Screening crystals of space group Pmc2_1 by minimum direct gap

The task: find one of 15 crystals of space group Pmc2_1 whose minimum direct gap is 0.507 eV, within 0.100 eV. We calculate candidates one by one with PBEsol in Quantum ESPRESSO.

Here is the mean nearest-neighbour distance of each candidate, as known from earlier calculations.

```
candidate  mean nearest-neighbour distance (Å)
AgHS                                     1.735
GaAlP2                                   2.358
InAlSb2                                  2.698
LiHSe                                    1.854
AlSbN2                                   1.912
GaAlAs2                                  2.450
Ga2PN                                    2.067
ScInN2                                   2.103
ZrHfO4                                   1.987
LiHS                                     1.729
Cu2BrCl                                  2.311
HfTiO4                                   1.893
ScGaN2                                   1.978
LiTeH                                    2.061
InAlN2                                   1.957
```

We draw on earlier results for crystals of space group Pmc2_1. In these, a larger mean nearest-neighbour distance mostly means a smaller minimum direct gap. That steers the choice.

The search begins with LiHS, at a minimum direct gap of 3.264 eV.

We need a lower value, so we move to a larger mean nearest-neighbour distance. GaAlP2 has 2.358 Å and gives 1.501 eV.

Too high. InAlSb2 has a larger mean nearest-neighbour distance, 2.698 Å. Its result is 0.505 eV.

That matches the target of 0.507 eV, and we stop here after three runs.